## Which of the crystals that contain sulfur has the desired band gap?

Out of 13 crystals that contain sulfur, we look for a crystal whose band gap comes to 3.0 eV, allowing 0.1 eV. Its band gap is computed candidate by candidate with revPBE+D3(BJ) in SIESTA. Earlier calculations give the formation energy of each candidate, and these values are listed in the table below.

\begin{tabular}{lr}
\hline
candidate & formation energy (eV/atom) \\
\hline
Cd3Se2S (I-4m2) & -0.5638 \\
Mg4As2S (P-6m2) & -0.5883 \\
Cd5HgTe2SeS3 (Pm) & -0.4452 \\
Cd5HgTeSe2S3 (Pm) & -0.4933 \\
Al2SeS (P-3m1) & -0.7864 \\
Ga8Te2Se3S3 (P3m1) & -0.5726 \\
In8Te2Se3S3 (P3m1) & -0.4835 \\
Cd5HgSe3S3 (Pm) & -0.5398 \\
CdS (zinc blende) & -0.6956 \\
Mg3Se2S (I-4m2) & -1.3207 \\
Ga2SeS (P-3m1) & -0.6799 \\
In2SeS (P-3m1) & -0.5748 \\
Cd5HgTe3S3 (Pm) & -0.4005 \\
\hline
\end{tabular}

In earlier results for crystals that contain sulfur, a higher formation energy has mostly been accompanied by a smaller band gap. We use this trend to decide which of the candidates to examine. Taking Cd3Se2S first, we obtain 1.0 eV. The result falls short of the target. We therefore choose Mg3Se2S, with its lower formation energy of -1.3207 eV/atom, and the calculation gives 3.0 eV. This is within the tolerance around the target of 3.0 eV, so the crystal sought has been found.